This search looks for the share of N replaced by P at which the lattice parameter a of TaNb3N4 (Pmm2) hits 3.0306 Å to within 0.0200 Å, using PBEsol as implemented in Quantum ESPRESSO 7.5. Runs are possible only at 0, 25, 75 and 100 %.

Starting point: 75 %, which gives 3.2085 Å. That is too high, and a single run does not tell us which way to go, so we make a second run at 25 %. It gives 3.0298 Å. That meets the target of 3.0306 Å within the tolerance, so no further runs are needed.